The defect formation energy of aluminium vacancies: finding a suitable crystal

Among 11 aluminium vacancies, we seek one whose defect formation energy is 3.9 eV, to within 0.3 eV. Each candidate is calculated in turn with PET-OMat-S, using UPET.

Earlier calculations provide the outward shift of the neighbours for every candidate. These values are collected below.

| candidate | crystal structure | defect | mean outward shift of neighbours (Å) |
|---|---|---|---|
| Ta2NbAl12W | Pmmm | Al vacancy (site 6 of 6), cell of 31 atoms | −0.048 |
| InAlN2 | P3m1 | Al vacancy (site 1 of 3), cell of 35 atoms | 0.404 |
| Al2AsP | R3m | Al vacancy (next to 4 P), cell of 31 atoms | 0.272 |
| AlIn3O6 | R3 | Al vacancy, cell of 39 atoms | 0.258 |
| Al2GaSb3 | P3m1 | Al vacancy (site 2 of 2), cell of 23 atoms | −0.169 |
| Sc4Al3GaN8 | Pm | Al vacancy (site 1 of 3), cell of 31 atoms | 0.190 |
| TiTaAl2 | P4/mmm | Al vacancy, cell of 31 atoms | −0.022 |
| Al4In2P5N | Cm | Al vacancy (site 3 of 4), cell of 23 atoms | −0.633 |
| Al8AsP7 | Pmm2 | Al vacancy (site 5 of 6), cell of 31 atoms | 0.366 |
| AlInSbP | P3m1 | Al vacancy, cell of 35 atoms | −0.335 |
| CaAl2 | cubic Laves | Al vacancy, cell of 23 atoms | 0.052 |

Since earlier results for aluminium vacancies show that a larger outward shift of the neighbours mostly accompanies a higher defect formation energy, we let the outward shift of the neighbours guide the choice.

Starting with the Al vacancy in CaAl2, we obtain 0.7 eV. This is too low, so a crystal with a larger outward shift of the neighbours is taken next: the Al vacancy in Al8AsP7, with an outward shift of the neighbours of 0.366 Å. It gives 4.1 eV. The result matches the target of 3.9 eV within the tolerance, so this is the crystal we were looking for.